We have 15 crystals of four elements and want one with a density of 9.3 g/cm³, give or take 0.2 g/cm³. The density is calculated with PBE, using CP2K, for one crystal at a time. Here are the candidates together with their known mean atomic mass.

| candidate | structure | mean atomic mass (u) |
|---|---|---|
| Li4PdPtF12 | R-3m | 31 |
| LaInRh2Pb | I4mm | 133 |
| Zr4HgGeC2 | P-6m2 | 83 |
| SrCaCu2O4 | I4/mmm | 40 |
| LaScAl2O6 | P4/mmm | 33 |
| Li3NbTe2S2 | Cmm2 | 54 |
| Al2InP2N | P3m1 | 41 |
| Sr2ZrPbO6 | C2/m | 57 |
| Sc4In2BN7 | Imm2 | 37 |
| AlGa3In4N8 | Pm | 50 |
| HfVCN | R3m | 64 |
| SrTi2SnO6 | Amm2 | 40 |
| YAlGa2N4 | P-42m | 39 |
| Si4Ge2SnC | P3m1 | 49 |
| BaSrHf2O6 | I-42m | 68 |

The search is guided by a trend seen in earlier results for crystals of four elements, where a higher mean atomic mass mostly goes with a higher density.

1. The first candidate is Si4Ge2SnC, and its density comes out as 4.0 g/cm³.
2. The result is below the target, so the next candidate should have a higher mean atomic mass. We take LaInRh2Pb, whose mean atomic mass is 133 u, and get 9.3 g/cm³.

So this crystal fits the target within the tolerance, and we stop here.